Among 12 crystals of space group I-4, a crystal with a minimum optical phonon frequency of 144.6 cm⁻¹ is sought, with a tolerance of 4.0 cm⁻¹. Each candidate is calculated in turn, using r2SCAN in the unnamed code.

Earlier calculations give the volume per atom of every candidate. These values are collected in the table below.

\begin{tabular}{lr}
\hline
candidate & volume per atom (Å³) \\
\hline
ZrSnS4 & 29.80 \\
MgCdPb2Sb4 & 36.54 \\
Mg4BeSe5 & 24.22 \\
Na2GaInS4 & 24.62 \\
Al4GaSb5 & 29.35 \\
K2GaInS4 & 27.05 \\
Si5GeN8 & 9.82 \\
HfGe2SnO8 & 10.34 \\
Li2GaInS4 & 21.39 \\
Al4GaP5 & 20.50 \\
Cd2GeSnAs4 & 26.79 \\
ZnAu2GeTe4 & 29.90 \\
\hline
\end{tabular}

Among crystals of space group I-4, a larger volume per atom mostly goes with a lower minimum optical phonon frequency, as earlier results show. The search uses this to choose the next candidate. The first calculation is for Na2GaInS4. It yields a minimum optical phonon frequency of 89.8 cm⁻¹. A result that is too low calls for a smaller volume per atom. The candidate Al4GaP5 has 20.50 Å³. It yields 142.7 cm⁻¹. With this result, the target of 144.6 cm⁻¹ is met within the tolerance. The crystal sought has thus been found.